Exercise: at which shear strain between [100] and [010] does the band gap of Sc3InN4 (Pmmm) reach 0.647 eV, within 0.007 eV? We answer this with PBEsol calculations in Quantum ESPRESSO. Before the calculations, each structure was relaxed using PBE. Consider only 0, +1.5, +3 and +4.5 %, since runs at any other setting are not possible here.

The run at +4.5 % returns 0.541 eV. The first value is too low, and it was obtained at an end of the range. Only one direction is left. Setting +1.5 % gives 0.648 eV.

This meets the target of 0.647 eV within the tolerance. The search ends after two runs. Interpolated between the runs, the setting for exactly 0.647 eV is about +1.53 %.